**Finding a target density of states near the Fermi level among films with (110) faces**

Using PBE in Quantum ESPRESSO, we calculate the density of states near the Fermi level of candidates from a set of 11 films with (110) faces, one at a time, until one lies within 0.04 states/eV per atom of 0.37 states/eV per atom.

Earlier calculations give the mean nearest-neighbour distance for each of the candidates, as listed below.

| candidate | crystal structure | film | mean nearest-neighbour distance (Å) |
|---|---|---|---|
| Nb(110) | bcc | 14.0 Å | 2.8060 |
| ZnCu(110) | CsCl type | 10.5 Å | 2.5473 |
| TiRu(110) | CsCl type | 13.1 Å | 2.6161 |
| Mn3Zn2Al(110) | P4/mmm | 7.8 Å | 2.6111 |
| TiMoSi4(110) | F222 | 8.2 Å | 2.4903 |
| ZrTaC2(110) | P4/mmm | 4.6 Å | 2.2046 |
| In2AgSn(110) | P4/mmm | 4.7 Å | 3.0704 |
| CoNiCuIr(110) | Pmm2 | 8.5 Å | 2.5194 |
| ZrN(110) | rock salt | 9.8 Å | 2.2173 |
| Ta2CoMo(110) | Heusler | 6.7 Å | 2.6515 |
| ZrTiCu2(110) | P4/mmm | 4.4 Å | 2.5546 |

Within films with (110) faces, earlier results link the two properties. Crystals with a larger mean nearest-neighbour distance mostly have a higher density of states near the Fermi level, and we pick the next candidate with this in mind.

Our first candidate, Nb(110), gives a density of states near the Fermi level of 1.43 states/eV per atom.

Since the result is too high, the next candidate should have a smaller mean nearest-neighbour distance. We take ZrTaC2(110) (2.2046 Å) and get 0.31 states/eV per atom.

From a straight line through the last two results, the target should sit at a mean nearest-neighbour distance of about 2.2368 Å. ZrN(110), with 2.2173 Å, is the nearest remaining candidate and gives 0.37 states/eV per atom.

With this result, the crystal we were after has been found.